To find which of 11 crystals of four elements has an effective hole mass of 0.50 mₑ within 0.06 mₑ, I calculated the effective hole mass for one candidate at a time with PBEsol in GPAW 26.7.0. For each candidate, the minimum direct gap is known from earlier work. The table lists them.

```json
[
  {"candidate": "LaZn2SbO6 (R-3)", "minimum direct gap (eV)": 2.83},
  {"candidate": "Zn2CdTe2Se (I-4m2)", "minimum direct gap (eV)": 0.79},
  {"candidate": "Hf2CoAuSn2 (R3m)", "minimum direct gap (eV)": 0.98},
  {"candidate": "B4Sb2AsP (I-42m)", "minimum direct gap (eV)": 0.75},
  {"candidate": "Mg2AlTlBr8 (Cmmm)", "minimum direct gap (eV)": 1.73},
  {"candidate": "CsSnI2Cl (Pmmm)", "minimum direct gap (eV)": 1.60},
  {"candidate": "NaInICl (P4/mmm)", "minimum direct gap (eV)": 0.76},
  {"candidate": "Mg2ZnCdO4 (Pm)", "minimum direct gap (eV)": 1.41},
  {"candidate": "K2ScTlBr6 (Fm-3m)", "minimum direct gap (eV)": 2.67},
  {"candidate": "Rb2Ge2I3Br3 (Cm)", "minimum direct gap (eV)": 0.44},
  {"candidate": "Cs2NaBiBr6 (Fm-3m)", "minimum direct gap (eV)": 3.18}
]
```

Earlier results for crystals of four elements show that those with a larger minimum direct gap mostly have a larger effective hole mass. That is a useful guide when choosing the next candidate. I started with Zn2CdTe2Se, which gives 0.16 mₑ. We are below the target, so I chose Mg2ZnCdO4, which has a larger minimum direct gap (1.41 eV). The calculation gives 1.03 mₑ. The linear estimate through the last two runs is a minimum direct gap near 1.03 eV. The best match left is Hf2CoAuSn2, with 0.98 eV, giving 0.46 mₑ. So this crystal is the one, found after three runs.